Tuning the mean nearest-neighbour distance of Cu2SeS (P-6m2) through the pressure

Which pressure gives Cu2SeS (P-6m2) a mean nearest-neighbour distance of 2.232 Å? We accept any result within 0.004 Å. To find out, we run PBE calculations in GPAW. Keep in mind that only a few settings are available. They are 0, 3, 6, 9 and 12 GPa.

The first run is at 0 GPa. It gives 2.311 Å. The current value is too high. Here the physics helps, since pressure usually brings the atoms closer together. The next setting is therefore 6 GPa. It gives 2.265 Å. A linear estimate from the last two runs points to about 10.3 GPa. We cannot use that exact value. The closest setting is 9 GPa, and it gives 2.246 Å. The last two runs define a straight line. That line hits the target near 11.2 GPa. We run at 12 GPa, the nearest setting, and obtain 2.230 Å. This result is within the tolerance. No more runs are needed.

Let us gather all the runs in one place. The table below shows them in the order they were made.

```json
[
  {"pressure (GPa)": 0, "mean nearest-neighbour distance (Å)": 2.311},
  {"pressure (GPa)": 6, "mean nearest-neighbour distance (Å)": 2.265},
  {"pressure (GPa)": 9, "mean nearest-neighbour distance (Å)": 2.246},
  {"pressure (GPa)": 12, "mean nearest-neighbour distance (Å)": 2.230}
]
```